Which biaxial strain in the (11-20) plane gives AlGa2N3 (P3m1) a mean nearest-neighbour distance of 1.909 Å, within 0.001 Å, is the question here, and calculations with PBEsol in VASP settle it. Only the settings -1, 0, +1 and +2 % enter the calculations, so the answer must come from among them.

A first run at 0 % returns 1.919 Å. The current result is too high, and stretching a crystal usually moves its atoms apart. The next run therefore uses -1 % and yields 1.908 Å. This meets the target of 1.909 Å within the tolerance, so no further runs are needed. Between the runs, an interpolation places the exact value of 1.909 Å at about -0.91 %.